# Finding the share of Sc replaced by Ga that gives Sc2O3 (R-3c) a chosen mean nearest-neighbour distance

The target is a mean nearest-neighbour distance of 1.948 Å for Sc2O3 (R-3c), within 0.006 Å. The setting to vary is the share of Sc replaced by Ga. Each run uses PBEsol in VASP 6.6.1. The search is limited to the settings 0, 25, 50, 75 and 100 %.

First run: at 25 %, the value is 2.009 Å. Too high. A single run cannot show the direction. The next run is at 75 %. It yields 1.946 Å. That lies within the tolerance. The search took two runs. Interpolated between runs, the exact target of 1.948 Å lies near 73.4 %.